## Tuning the mean nearest-neighbour distance of RbLiTa2O6 (Amm2) by biaxial strain in the (001) plane

Using UPET with PET-MAD-S 1.6, we search for the biaxial strain in the (001) plane giving RbLiTa2O6 (Amm2) a mean nearest-neighbour distance of 1.978 Å, within 0.002 Å. The available settings are -3, -2, -1 and 0 %, and runs are limited to these.

A first run at 0 % returns 2.009 Å.

It is known that stretching a crystal usually moves its atoms apart. As the current value is too high, the search moves to −2 % and obtains 1.989 Å.

The linear estimate from the last two runs is about −3.1 %. At −3 %, the nearest setting available, the result is 1.978 Å.

Since this falls within the tolerance, no further run is needed.